The question to be answered is which of 8 films that contain cadmium has an electron affinity of 3.75 eV, within 0.01 eV. The electron affinity is calculated for one candidate at a time with r2SCAN+D4 in VASP. Before the values were computed, the structures were relaxed with r2SCAN.

The table below lists the band gap of the candidates, taken from earlier calculations.

```
candidate	crystal structure	film	band gap (eV)
Cd2TeSe(100)	P4/nmm	8.3 Å	1.3
CsCdBr3(10-10)	P6_3/mmc	19.8 Å	3.7
CdSe(10-10)	wurtzite	3.7 Å	2.1
CdP2(010)	Pna2_1	11.0 Å	1.1
MgCdS2(11-20)	R3m	8.1 Å	2.9
ZnCd2SeS2(100)	I-4m2	4.1 Å	2.4
CdTe(10-10)	wurtzite	7.9 Å	1.8
HgCdTe2(110)	Pmc2_1	11.9 Å	1.1
```

The selection is guided by earlier results for films that contain cadmium, in which a larger band gap mostly accompanies a smaller electron affinity.

The first candidate chosen is MgCdS2(11-20). Its electron affinity is calculated as 3.64 eV. The value lies below the target. A candidate with a smaller band gap is therefore needed, and ZnCd2SeS2(100), with 2.4 eV, is calculated, giving 3.53 eV. The result for ZnCd2SeS2(100) has moved away from the target, contrary to the rule of thumb, so the band gap is evidently not all that matters. The search is nevertheless continued. As the result is too low, CdTe(10-10) is taken next, its band gap of 1.8 eV being smaller. The calculation gives 3.76 eV. This crystal is therefore the one sought, and the search is ended.